# HfSnTe2Se2 (single layer): setting the lattice parameter b through the choice of share of Se replaced by S

To find the share of Se replaced by S at which HfSnTe2Se2 (single layer) has a lattice parameter b of 6.870 Å (within 0.010 Å), I ran a series of PBEsol calculations in SIESTA 5.4.2. No settings other than 0, 25, 50, 75 and 100 % can be used for the runs.

At 75 %, the calculation gives 6.723 Å. This falls short of the target. To find out which direction raises it, a second run at 50 % was made, giving 6.770 Å. Still short of the target, though moving the right way. A run further along, at 0 %, gave 6.876 Å. This meets the target within the tolerance. The search is complete after three runs.